On the biaxial strain in the (010) plane required for a chosen mean nearest-neighbour distance in Si3Sn (Fmm2)

This study identifies, by calculation, the biaxial strain in the (010) plane required for the mean nearest-neighbour distance of Si3Sn (Fmm2) to equal 2.4327 Å within 0.0010 Å. All runs use GFN1-xTB as implemented in tblite. Runs are available exclusively at -1.5, -0.75, 0, +0.75 and +1.5 %, and no intermediate settings were examined.

Starting at 0 %, we obtain 2.4394 Å. The present value is too high. Because stretching a crystal usually moves its atoms apart, the appropriate next setting is -1.5 %, and this yields 2.4273 Å. A straight line through the last two runs reaches the target at approximately -0.83 %. The nearest available setting, -0.75 %, gives 2.4333 Å. The target is reproduced within the tolerance, and the search terminates at this point.